Selection of a crystal with a specified longitudinal speed of sound from crystals that contain gallium

It was to be determined which of 12 crystals that contain gallium has a longitudinal speed of sound of 3.8 km/s within 0.1 km/s. Candidates were calculated one after the other using UPET at the PET-OMAD-S level.

The mean atomic mass, already known for each candidate, is listed in the following table.

```
candidate,mean atomic mass (u)
Zr2GaBi (Amm2),115.3
Al3Ga2Sb4As (Imm2),78.2
AlGaIn8As4P6 (P1),75.0
Ga6As (R-3m),70.5
BaAl2Ga2 (Fmmm),66.1
Al5GaAs2N4 (P3m1),34.2
Sc3GaPb (Pm-3m),82.4
Al4GaIn2Sb7 (Imm2),90.0
Ga2In4Sb3P3 (P3m1),88.1
AlGa7As6N2 (R3),62.0
GaIn2Cu3O6 (C2/m),48.8
Ga2In4Sb3As3 (Cm),99.1
```

Earlier results for crystals that contain gallium show that those with a higher mean atomic mass mostly have a lower longitudinal speed of sound. This is used to guide the choice of candidates.

For Al3Ga2Sb4As, calculated first, the result was 4.4 km/s.

The value exceeds the target. Accordingly, Al4GaIn2Sb7, whose mean atomic mass is higher at 90.0 u, was calculated next and yielded 4.1 km/s.

A linear estimate from the last two results indicated a mean atomic mass of about 101.8 u. The nearest remaining candidate, Ga2In4Sb3As3 (99.1 u), yielded 3.8 km/s.

This crystal is therefore the one that was sought, and the search is ended.